Searching crystals of space group R3m for a chosen density

Let's find which of 13 crystals of space group R3m reaches a density of 4.689 g/cm³, within 0.090 g/cm³. The density of each candidate comes from PET-MAD-S 1.6 in UPET, one at a time. The mean atomic mass of every candidate is known in advance, so here it is.

```
candidate,mean atomic mass (u)
Ga4P3N,48
SnPbSeS,109
CdZnS2,60
HfZnP2,76
Cd2AsCl,84
MgSnSeC,58
MgSnBi2,140
ZnRuP2,57
Cd2SeS,84
Ga2In3AsP4,68
GeSnTeSe,99
CaAg4SbP,89
AlCuSeS,50
```

The choice is guided by earlier results for crystals of space group R3m, in which a higher mean atomic mass mostly came with a higher density.

For the first run we take AlCuSeS and get 4.169 g/cm³.

Since that's too low, we look for a higher mean atomic mass. For CdZnS2 the mean atomic mass is 60 u, and the result is 4.492 g/cm³.

Using a straight line through the two latest results, we'd want a mean atomic mass of about 66 u. Among those left, Ga2In3AsP4 is nearest at 68 u, and its result is 4.715 g/cm³.

That meets the target of 4.689 g/cm³ within the tolerance, so this crystal is the answer. The search took three runs.